Question: at which biaxial strain in the (010) plane does the mean nearest-neighbour distance of Li3Al2Bi2 (C2/m) reach 2.8108 Å, within 0.0020 Å? Answered by calculations with PBEsol in GPAW. Only the following settings are open for runs: -1, 0, +1 and +2 %.

Run 1, at +2 %, gives 2.8321 Å. Value too high at this point. Because stretching a crystal usually moves its atoms apart, the correction points toward +1 %. Run at +1 %: 2.8222 Å. A linear estimate gives about -0.2 %. Run at 0 %, nearest possible: 2.8102 Å. That meets the target 2.8108 Å within tolerance. Search stopped after three runs.